Goal: a minimum direct gap of 0.49 eV, to within 0.10 eV. The candidates are 11 crystals that contain carbon. PBE calculations in VASP are run for one at a time. Before these calculations, the crystal structures had been relaxed with another method, PBEsol. The mean atomic mass of each candidate is already known:

\begin{tabular}{lr}
\hline
candidate & mean atomic mass (u) \\
\hline
Al6SeC3S2 (P31m) & 28 \\
Ge3CO8 (C2) & 30 \\
Ge2CO6 (C222) & 28 \\
VInC2 (R3m) & 47 \\
SiC5N8 (I-4) & 14 \\
CO2 (P6\_422) & 15 \\
Si2C3 (R3m) & 18 \\
SnCO4 (P2) & 32 \\
Si3Ge2C3 (Fmm2) & 33 \\
AlInTeC (R3m) & 70 \\
SiSnC2 (P3m1) & 43 \\
\hline
\end{tabular}

A rule from earlier results applies to crystals that contain carbon. Those with a higher mean atomic mass mostly have a smaller minimum direct gap. So the mean atomic mass guides the choice.

1. Candidate one is Si2C3. Its calculated minimum direct gap is 1.69 eV.
2. The value is above the target. Next is Ge3CO8, with a higher mean atomic mass of 30 u. It gives 3.48 eV.
3. Ge3CO8 did not follow the trend. Its result lies further from the target. Clearly mean atomic mass is only part of the picture. The search goes on. Because the last value is too high, AlInTeC is chosen next for its higher mean atomic mass of 70 u, yielding 0.55 eV.

Close enough. This is the crystal with a result near 0.49 eV, and no more candidates are needed.